**Searching crystals that contain mercury for a target minimum direct gap**

One at a time, 12 crystals that contain mercury are calculated with PBEsol in the unnamed plane-wave code until one shows a minimum direct gap of 0.637 eV, within 0.030 eV. Earlier calculations provide the formation energy for every candidate, as collected in the following table.

```
candidate             formation energy (eV/atom)
MgIn4HgS8 (F-43m)                        -0.6922
Be2CdHgS4 (P3m1)                         -0.6165
Zn2HgS3 (I2_12_12_1)                     -0.4664
Mg7HgTe2Se6 (Amm2)                       -0.9777
MgHgSe2 (I-42d)                          -0.6981
Zn2HgTe3 (P1)                            -0.2029
ZnCd3HgS5 (Cm)                           -0.5821
Cd5HgS6 (P3m1)                           -0.5695
CdHgSnSe3 (P3m1)                         -0.2812
Cd4HgTe5 (Imm2)                          -0.3324
MgCdHg3S5 (Imm2)                         -0.5286
Cd4HgSe5 (I-4)                           -0.4939
```

Among crystals that contain mercury, a higher formation energy has mostly gone with a smaller minimum direct gap in earlier results, and this guides the search.

1. For Cd4HgTe5, the first candidate, the result is 0.321 eV.
2. That is too low, so a crystal with a lower formation energy comes next: MgCdHg3S5, whose formation energy is -0.5286 eV/atom. It gives 0.342 eV.
3. The value falls short, so the choice falls on a lower formation energy: MgHgSe2 (-0.6981 eV/atom) yields 0.722 eV.
4. By a linear estimate from the last two results, the target corresponds to a formation energy of about -0.6602 eV/atom. The closest remaining candidate, MgIn4HgS8 at -0.6922 eV/atom, gives 1.029 eV.
5. The result for MgIn4HgS8 went the wrong way, which shows that the formation energy is not the only thing that counts. The search continues from here. With the result above the target, Cd5HgS6 is chosen for its higher formation energy of -0.5695 eV/atom. It gives 0.615 eV.

Since this is within the tolerance of the target value, this crystal is the one that was looked for, found after five runs.